Among 10 crystals of space group P3m1, which one has a maximum zone-centre phonon frequency without LO shift of 596.1 cm⁻¹ to within 20.0 cm⁻¹? We calculate the maximum zone-centre phonon frequency without LO shift with PET-OMAD-S in UPET 0.3.1, taking one candidate at a time. For each candidate, the mean nearest-neighbour distance is already known from earlier calculations, and we list it below.

```
candidate   mean nearest-neighbour distance (Å)
TaNb3Si2C6                               1.9892
Ga3Bi2Sb                                 2.6913
Zr2Ta2CN                                 2.2028
ZrTa4WC6                                 2.2149
TaVN                                     2.0536
InB3As2N2                                1.7832
InCuSe2                                  2.4510
YInN2                                    2.1865
Si2SnPbC2                                2.1018
ZrTa3Al2C2                               2.3484
```

To guide the choice, we rely on earlier results for crystals of space group P3m1: in these, a larger mean nearest-neighbour distance is mostly found together with a lower maximum zone-centre phonon frequency without LO shift. The first candidate is InCuSe2. Its maximum zone-centre phonon frequency without LO shift is 225.6 cm⁻¹. Too low. Following the rule of thumb, we move to a smaller mean nearest-neighbour distance and calculate TaVN (2.0536 Å), which gives 602.6 cm⁻¹. This value lies within the tolerance of the target, so this crystal is the one we were looking for.